## Finding a target effective electron mass among crystals of space group Cm

We search among 11 crystals of space group Cm for one with an effective electron mass of 0.342 mₑ within 0.020 mₑ, computing one candidate after the other with r2SCAN in GPAW 26.7.0.

For each candidate, the table gives the minimum direct gap known from earlier calculations.

| candidate | minimum direct gap (eV) |
|---|---|
| Sc2Al3InCd3O12 | 2.389 |
| BaMgI2F2 | 3.023 |
| NaGaHg2Se3S | 0.815 |
| TiSn3Se4S4 | 0.463 |
| Y3AlN4 | 2.260 |
| Al3In2As4P | 1.560 |
| Cd6HgTe6Se | 0.800 |
| ZnCdTe2 | 1.376 |
| ZnHgS2 | 0.927 |
| AlGa4InSb6 | 0.328 |
| Zn6Se5S | 1.925 |

To choose candidates, we use a trend from earlier results: among crystals of space group Cm, a larger minimum direct gap mostly comes with a larger effective electron mass.

A first calculation for ZnHgS2 yields 0.122 mₑ.

Since the value is too low, we choose Al3In2As4P, with a larger minimum direct gap of 1.560 eV, and obtain 0.107 mₑ.

Al3In2As4P goes against the rule of thumb and moves away from the target. The minimum direct gap alone does not decide, and we go on. Since the value is too low, we choose Sc2Al3InCd3O12, with a larger minimum direct gap of 2.389 eV, and obtain 0.420 mₑ.

A linear estimate from the last two results suggests a minimum direct gap of roughly 2.182 eV. The closest remaining candidate is Y3AlN4 (2.260 eV), which yields 0.330 mₑ.

That matches the target 0.342 mₑ within the tolerance, and the search stops at this crystal after four runs.